Among 12 crystals of two elements, one with a density of 7.003 g/cm³, within 0.200 g/cm³, is sought. Calculations use SCAN in GPAW, for one candidate at a time.

The known mean atomic mass of the candidates is as follows.

```
candidate           mean atomic mass (u)
MgTe (wurtzite)                       76
LaMg (CsCl type)                      82
GaAs (rock salt)                      72
Tl2Te5 (I4/m)                        150
TaGe (P6_3/mmc)                      127
PbTe (rock salt)                     167
LaCl3 (Fm-3m)                         61
TaAl3 (I4/mmm)                        65
GaAs (zinc blende)                    72
InIr (CsCl type)                     154
LiGa3 (Cu3Au type)                    54
CaF2 (fluorite)                       26
```

Among crystals of two elements, earlier results link a higher mean atomic mass to a higher density in most cases. This guides the search. The first candidate is PbTe. Its density comes out at 8.161 g/cm³. Since the result is too high, Tl2Te5 comes next. Its mean atomic mass of 150 u is lower. The calculation gives 6.973 g/cm³. This is the crystal that was looked for. The search took two runs.